## Search among crystals that contain lithium for a target formation energy

Runs with PBEsol in VASP 6.6.1 are used to find a crystal with a formation energy of -0.78 eV/atom, within 0.07 eV/atom. There are 15 crystals that contain lithium to choose from, and they are calculated one at a time. The following table gives the volume per atom of each candidate. The values come from earlier calculations.

| candidate | volume per atom (Å³) |
|---|---|
| Li2FeSe3 (Cmc2_1) | 21.31 |
| Li3LaMn2 (P6/mmm) | 18.68 |
| Li2HfPbSe4 (Pmm2) | 22.86 |
| NaLiCu2Se2 (Immm) | 25.05 |
| Na3Li3Sb2 (P-6m2) | 24.45 |
| LiSbS2 (I4_1/amd) | 19.63 |
| Li6MgCl8 (Fm-3m) | 17.51 |
| Li2CuPS4 (I-4) | 18.25 |
| CaLiGa2 (F-43m) | 18.82 |
| LiBiO2 (I4_1/amd) | 13.27 |
| Li4SnO4 (P-1) | 10.38 |
| Li2GeN2 (I4/mmm) | 14.34 |
| LiAgF2 (I-42d) | 12.43 |
| LiBiO3 (R3) | 12.56 |
| LiTaAlP3 (Ama2) | 19.33 |

For crystals that contain lithium, earlier results link volume per atom and formation energy. A higher value of one mostly comes with a higher value of the other. The choice of candidates follows this.

A first calculation for LiAgF2 yields a formation energy of -1.87 eV/atom. The target is higher than this. A larger volume per atom is needed. LiSbS2, with 19.63 Å³, yields -0.72 eV/atom. The tolerance is met. The search ends after two runs.